The task is to find, among 10 crystals that contain sulfur, a crystal whose minimum direct gap is 2.732 eV within 0.090 eV. I run HSE06 in VASP 6.6.1 for one candidate after another. All calculations start from structures relaxed with another method, PBE. The mean atomic mass is known for all candidates. The table below shows it.

```
candidate   structure  mean atomic mass (u)
ZnSn2S3          P3m1                  66.5
Na2LaLuS4        C2/m                  61.0
Cd4SeS3          Amm2                  78.1
ScTaPb2S6        C2/m                  83.3
Cd4Hg2Te5S       P3m1                 126.7
Ag2SnAs2S6        P-3                  61.5
Zn2CdHgS4        P3m1                  71.5
Pb3Se2S         P-3m1                 135.3
PbSnS2           R-3m                  97.5
La4TeS3O4          Cm                  70.3
```

For crystals that contain sulfur, a higher mean atomic mass has mostly gone with a smaller minimum direct gap in earlier results, and this guides my choice. I start with ScTaPb2S6. The calculation gives 1.356 eV. The result is below the target. I therefore choose Na2LaLuS4, with a lower mean atomic mass of 61.0 u, and get 3.461 eV. From a linear estimate through the last two results, I expect the target near a mean atomic mass of 68.7 u. The closest remaining candidate is La4TeS3O4, at 70.3 u. It yields 2.697 eV. So this crystal is the one I wanted, and I stop here.